The question is at which pressure the density of Mn2PCl (R-3m) reaches 4.504 g/cm³, within 0.020 g/cm³. I answered it with PBE calculations in VASP. Runs are limited to 0, 1.5, 3, 4.5 and 6 GPa, and no other settings are available.

Starting at 1.5 GPa, the result is 4.208 g/cm³.

The value so far is too low. Since pressure raises the density, the next setting to try is 3 GPa, which gave 4.313 g/cm³.

From the last two runs, a linear estimate gives about 5.7 GPa. The next run is at 6 GPa, the closest setting available, and it gives 4.509 g/cm³.

That sits within the tolerance of the target, so no further runs are needed. Total: three runs.